Among 12 crystals that contain sulfur, one with a band gap of 1.3 eV, within 0.1 eV, is sought. Each candidate gets its own revPBE calculation in GPAW 26.7.0. Geometries come from an earlier relaxation with PBEsol. Known mean atomic mass of each candidate:

```
candidate	structure	mean atomic mass (u)
Cd3Se2S	Cm	87.9
ZrTi3SO7	Cm	31.6
Zn4CdTeS4	Cm	63.0
Zn4CdSeS4	R3m	58.1
Li4SeS	P4/mmm	23.1
Cd6TeSe4S	Cm	95.8
Mg2ZnS3	P-3m1	35.0
MgCd3Se2S2	Amm2	72.9
FeGeSeS	Pmc2_1	59.9
ZrTi3S8	Cm	40.9
KLaSn2S6	P4/mmm	60.8
MnS	Cmc2_1	43.5
```

In crystals that contain sulfur, mean atomic mass is a useful guide, since earlier results mostly pair a higher mean atomic mass with a smaller band gap. Li4SeS is calculated first and gives 4.0 eV. That is too high, so the next candidate should have a higher mean atomic mass: MgCd3Se2S2, with 72.9 u, which gives 1.3 eV. That matches the target of 1.3 eV within the tolerance. Search done after two runs.